Which of the crystals of three elements has the wanted maximum zone-centre phonon frequency without LO shift

The maximum zone-centre phonon frequency without LO shift is to be 343.6 cm⁻¹, within 8.0 cm⁻¹, for one of 11 crystals of three elements. Candidates are calculated singly with AM05, using SIESTA 5.4.2.

The candidates are listed below with their mean atomic mass, which is known beforehand.

| candidate | structure | mean atomic mass (u) |
|---|---|---|
| AlIn2As3 | Imm2 | 80.23 |
| CaClF | P4/nmm | 31.51 |
| CdSO4 | Pmn2_1 | 34.74 |
| SnClF | P4/nmm | 57.72 |
| YGaP2 | P-4m2 | 55.14 |
| LiZnSb | half-Heusler | 64.69 |
| Ca3BiCl3 | Pm-3m | 62.22 |
| KCdSb | P4/nmm | 91.09 |
| MgSn2Bi2 | R-3m | 135.94 |
| BaCd2S3 | Cmmm | 76.39 |
| Sn3Te2Se | P-3m1 | 115.05 |

Among crystals of three elements, a higher mean atomic mass has mostly gone with a lower maximum zone-centre phonon frequency without LO shift in earlier results, and we use this to choose.

The calculation for Sn3Te2Se, taken first, gives 144.3 cm⁻¹. Too low, so AlIn2As3 is tried next, with its lower mean atomic mass of 80.23 u. Result: 343.2 cm⁻¹. This is the crystal we were looking for, so the search ends here.